## Selection from crystals that contain indium by elastic constant C33

Calculations with PET-OMat-S in UPET 0.3.1 are performed on one candidate at a time to find which of 14 crystals that contain indium has an elastic constant C33 of 203.4 GPa, within 6.0 GPa.

The volume per atom of each candidate, known from earlier calculations, is listed in the following table.

| candidate | structure | volume per atom (Å³) |
|---|---|---|
| AlGaIn6N8 | P3m1 | 14.713 |
| Ga4InP5 | R3m | 21.951 |
| Al2In2CoAu | R-3m | 19.965 |
| AlGa2In2P5 | R3m | 23.036 |
| Y2AlInN4 | P3m1 | 15.898 |
| InNi9Sn2 | P-6m2 | 14.113 |
| ScIn3B3 | R3m | 21.172 |
| In2Ni2Cu | P3m1 | 16.364 |
| In2HgS4 | I-4 | 27.152 |
| AlIn3SbAs3 | R3m | 29.705 |
| InSnBi | I4mm | 29.507 |
| InAu4Sn2Sb | I4/mmm | 23.856 |
| Ga4InBi5 | R3m | 35.151 |
| In3SbP2 | P3m1 | 29.605 |

Among crystals that contain indium, a larger volume per atom has been found in earlier results to go mostly with a lower elastic constant C33, and the selection was guided accordingly.

Calculation of InAu4Sn2Sb as the first candidate yields 105.1 GPa. The result lies below the target. Accordingly, AlGaIn6N8, whose volume per atom of 14.713 Å³ is smaller, is calculated next and gives 241.3 GPa. A straight line through the last two results places the target at a volume per atom of about 17.257 Å³. Of the remaining candidates, In2Ni2Cu comes nearest (16.364 Å³) and gives 202.0 GPa. This crystal meets the target within the tolerance and is thus the one being looked for.